To find the pressure that gives In2Pt (antifluorite) a maximum zone-centre phonon frequency without LO shift of 144.25 cm⁻¹ (within 0.60 cm⁻¹), I ran a series of PBEsol calculations in GPAW. Only the following settings can be run: 0, 1, 2, 3 and 4 GPa.

A first run at 0 GPa comes out at 140.81 cm⁻¹. The first run used a setting at one end of the range, and its value came out too low. That leaves only the settings on one side, so the next run uses 1 GPa. It gives 144.09 cm⁻¹. That falls within the tolerance around the target, which ends the search.